Finding the biaxial strain in the (0001) plane that gives Zn3TeSeS (P3m1) a chosen minimum direct gap

Using G0W0@PBE in ABINIT, we look for the biaxial strain in the (0001) plane that gives Zn3TeSeS (P3m1) a minimum direct gap of 0.886 eV, within 0.005 eV. All crystal structures were first relaxed with a different method, namely PBE, and then used in these calculations. For this question the available settings are -1.5, -0.75, 0, +0.75 and +1.5 %, and the answer must be drawn from among them.

We begin at 0 % and obtain 0.841 eV. The value is too low. Since one run alone does not show which way to go, we make a second at −0.75 %, which gives 0.814 eV. A straight line through the last two runs reaches the target at about +1.25 %. The nearest setting available is +1.5 %, which gives 0.884 eV. That is within the tolerance, and the search stops here.